**Selecting among crystals that contain indium by elastic constant C33**

The search looks among 16 crystals that contain indium for one with an elastic constant C33 of 31 GPa, within 7 GPa. Candidates are calculated one by one with MACE-MPA-0 in MACE. For each candidate, the volume per atom is known from earlier calculations:

| candidate | structure | volume per atom (Å³) |
|---|---|---|
| YInO3 | R3c | 14.1 |
| In2ICl | P4/mmm | 39.6 |
| YSc2In2N5 | R-3m | 12.7 |
| InCuAgPd3 | P3m1 | 16.1 |
| LuGaIn2O6 | P-6m2 | 13.2 |
| InCuGe2O6 | R3 | 11.2 |
| In8Sb3As3P2 | P3m1 | 31.2 |
| InSb2P3 | P-6m2 | 27.6 |
| In2AsP | I-42d | 28.0 |
| InBSbN | R3m | 18.1 |
| Al2In2Sb2PN | P3m1 | 25.4 |
| Mg14InSb | P-6m2 | 22.9 |
| InB3P4 | P-4m2 | 14.4 |
| GaInO3 | P6_3/mmc | 12.0 |
| GaInBi2S6 | P-6m2 | 25.2 |
| Ti4In2CO | P-3m1 | 14.9 |

Earlier data on crystals that contain indium show that the elastic constant C33 is mostly lower where the volume per atom is larger. This holds for crystals that contain indium and directs the search.

InBSbN comes first and gives an elastic constant C33 of 126 GPa. The target lies below this value, so In2AsP, at a larger volume per atom of 28.0 Å³, is calculated next: 82 GPa. A straight line through the last two points suggests a volume per atom of about 39.5 Å³, so In2ICl, with 39.6 Å³, is next. It gives 35 GPa. The crystal matches the target of 31 GPa. The search ends after three runs.